The share of S replaced by Se at which MgS (rock salt) reaches a target density

At which share of S replaced by Se does the density of MgS (rock salt) come to 4.242 g/cm³, within 0.080 g/cm³? We determine this with PET-OMAD-S in UPET. The available settings are 0, 50, 75 and 100 %, and no others.

At 0 %, the first run yields 2.697 g/cm³. A first result below the target at the outermost setting leaves only one direction open. The search therefore turns to 75 % and finds 3.893 g/cm³.

From a linear estimate through the last two runs, the target lies at about 97 %. The closest setting we can use is 100 %, which gives 4.245 g/cm³. This lies within the tolerance of the target, so the search ends.